We searched 10 crystals that contain scandium for one with a mean nearest-neighbour distance of 3.02 Å, to within 0.03 Å. Candidates were calculated one after the other with PET-OMat-S in UPET. The following table gives the known mean atomic mass of each candidate.

| candidate | structure | mean atomic mass (u) |
|---|---|---|
| ScAl2Ga3N6 | P31m | 32.68 |
| ScTaO4 | P-4m2 | 48.32 |
| Sc2AlGa3N6 | P3m1 | 34.18 |
| YSc5N6 | C2/m | 33.14 |
| ScTaV4 | F-43m | 71.61 |
| Sc2AlBP4 | Cm | 31.45 |
| YScGa6N8 | C2/m | 41.52 |
| Sc3TiN4 | Pm-3m | 29.85 |
| ScNbGe4 | I422 | 71.40 |
| ScTaIn2 | Cmmm | 113.89 |

Earlier results for crystals that contain scandium show that those with a higher mean atomic mass mostly have a larger mean nearest-neighbour distance. We use this to guide the choice of candidates.

For the first candidate, ScTaV4, the calculation yields a mean nearest-neighbour distance of 2.70 Å. This is too low, so the next candidate should have a higher mean atomic mass. We chose ScTaIn2, with a mean atomic mass of 113.89 u, which gives 3.04 Å. This crystal is the one we were looking for, and the search ends here.